## The density of states near the Fermi level of films that contain zirconium: a targeted search

This protocol describes a search through 11 films that contain zirconium for a density of states near the Fermi level of 0.949 states/eV per atom, within 0.050 states/eV per atom. The candidates are calculated one by one with VASP at the PBEsol level.

For each candidate, the mean nearest-neighbour distance is known from previous calculations, as listed here.

```
candidate,crystal structure,film,mean nearest-neighbour distance (Å)
ZrAlNi(10-10),P-62m,5.9 Å,2.513
Zr2NbN3(10-10),P-3m1,5.5 Å,2.077
ZrN(001),rock salt,20.4 Å,2.240
Zr3Hf2Ta5N5(100),–,"8 Å, Hf at the surface",2.115
ZrHfC2(110),P4/mmm,7.0 Å,2.262
Zr2HfN3(10-10),P-3m1,8.3 Å,2.140
ZrCo2Sn(110),Heusler,4.4 Å,2.442
ZrHf2CN2(010),Imm2,6.8 Å,2.207
ZrB12(001),Fm-3m,7.4 Å,1.741
ZrTi2(10-10),P6/mmm,8.1 Å,2.707
Zr3Ti2(0001),–,"13 Å, Ti at the surface",2.941
```

Earlier results for films that contain zirconium show that those with a larger mean nearest-neighbour distance mostly have a higher density of states near the Fermi level. This guides the choice of the next candidate.

The first calculation, for ZrTi2(10-10), gives 1.728 states/eV per atom. The result is above the target. We therefore choose a candidate with a smaller mean nearest-neighbour distance, namely ZrHf2CN2(010) (2.207 Å), and obtain 0.248 states/eV per atom. A straight line through the two latest points gives a mean nearest-neighbour distance of about 2.444 Å. The nearest candidate left is ZrCo2Sn(110) (2.442 Å), which gives 0.928 states/eV per atom. That meets the target of 0.949 states/eV per atom, so the search stops with this crystal.